The task is to find a crystal with a longitudinal speed of sound of 4.5 km/s, within 0.1 km/s, among 11 crystals of space group R3m that contain phosphorus. The longitudinal speed of sound of each candidate is computed separately with PET-OMAD-S in UPET 0.3.1.

Earlier calculations give the following values of volume per atom for the candidates.

| candidate | volume per atom (Å³) |
|---|---|
| Al4SbAs2P | 23.6 |
| GaAlP2 | 20.3 |
| Al4Ga3As2P5 | 21.0 |
| Cd2PCl | 27.3 |
| In4SbAs2P | 29.0 |
| AlBP2 | 15.8 |
| In5As4P | 27.7 |
| Ga4SbAs2P | 23.4 |
| In8As4P3N | 25.4 |
| VWPC | 11.9 |
| In4AsP3 | 26.1 |

Earlier results for crystals of space group R3m that contain phosphorus show that those with a larger volume per atom mostly have a lower longitudinal speed of sound. This guides the choice of the next candidate.

A first calculation, for In5As4P, yields a longitudinal speed of sound of 4.1 km/s. This is too low, so a crystal with a smaller volume per atom is tried next: In4AsP3, whose volume per atom is 26.1 Å³. It gives 4.5 km/s. Since this agrees with the target 4.5 km/s, the crystal sought has been found.